Adjusting biaxial strain in the (0001) plane to obtain a given volume per atom for AlGaO3 (R32)

This section determines the biaxial strain in the (0001) plane at which AlGaO3 (R32) attains a volume per atom of 9.21 Å³, within 0.01 Å³, using PET-OMAD-S calculations carried out in UPET 0.3.1. Calculations are available at 0, +0.5, +1 and +1.5 % and at no other settings.

The first run, at 0 %, gives 9.14 Å³. So far the result is too low. It is known that stretching a crystal usually gives it more volume, and this points the search toward +0.5 %. The value there is 9.20 Å³. With this result inside the tolerance, the search stops here, having taken two runs.